Target net spin moment per atom outside the frozen 4f shells in crystals of space group P4/mmm

The target is a net spin moment per atom outside the frozen 4f shells of 0.21 μB, within 0.03 μB. The candidates are 13 crystals of space group P4/mmm. They are calculated one after the other with PBE+U in VASP 6.6.1.

For each candidate, the volume per atom is known from earlier calculations. The table shows these values.

```
candidate     volume per atom (Å³)
Sm4EuZn3Be2                   23.6
SmGdB12                        9.9
GdEr4Zn5                      22.4
SmEuB4C8                      10.2
EuTmB12                       10.0
BaErNi2O5                     12.7
Pr3GdCo8P8                    15.2
Ba2NdFe3O8                    13.7
BaPrMn2O6                     12.3
Gd4Tb5Mg5Au4                  26.6
SrHoNi2O5                     12.3
SmGdNi4B4                     12.4
Sr2PrCr3O8                    13.2
```

Earlier work on crystals of space group P4/mmm links volume per atom to net spin moment per atom outside the frozen 4f shells. A larger volume per atom mostly comes with a larger net spin moment per atom outside the frozen 4f shells. The choice of candidates follows this.

First comes BaPrMn2O6. The calculated net spin moment per atom outside the frozen 4f shells is 0.70 μB. Too high. Next comes EuTmB12, whose volume per atom is smaller at 10.0 Å³. Its result is 0.00 μB. The last two results, joined by a straight line, suggest a volume per atom of about 10.7 Å³. Next is SmEuB4C8, whose volume per atom of 10.2 Å³ comes nearest. It gives 0.50 μB. The search ends without a match. The results so far and the search rule place the wanted volume per atom between 10.0 Å³ and 10.2 Å³. None of the untried candidates falls in that range. The closest result was 0.00 μB, for EuTmB12.